Among 10 crystals of space group C2/m, we look for one with a minimum direct gap of 3.78 eV, to within 0.10 eV. Each candidate is calculated in turn with PBEsol, using GPAW. The table below gives the formation energy of the candidates, as found in earlier calculations.

| candidate | formation energy (eV/atom) |
|---|---|
| SiGe4 | 0.0131 |
| HfTi3O8 | -3.1751 |
| Li2LuBiS4 | -1.3278 |
| Mg6ZnO7 | -2.5693 |
| Zr2HfTiO8 | -3.3676 |
| Ge3Te2Se | -0.1373 |
| Ti3Pb2O8 | -2.5164 |
| HgSiO3 | -1.6398 |
| Na2AlCoO4 | -1.9558 |
| ZrGeO4 | -2.5346 |

Among crystals of space group C2/m, a higher formation energy has mostly gone with a smaller minimum direct gap in earlier results. We use this to decide which candidate to try.

The first candidate is Li2LuBiS4, and its minimum direct gap comes out as 2.33 eV. The value falls short, so we go to Mg6ZnO7, whose formation energy of -2.5693 eV/atom is lower. We obtain 4.03 eV. The straight line through the two most recent results meets the target at a formation energy near -2.3867 eV/atom. So Ti3Pb2O8 is next, at -2.5164 eV/atom, and it gives 1.71 eV. Since the value is too low, we pick a candidate with a lower formation energy. That is ZrGeO4, at -2.5346 eV/atom, which yields 3.76 eV. So this is the crystal in question, and no further candidates need to be checked.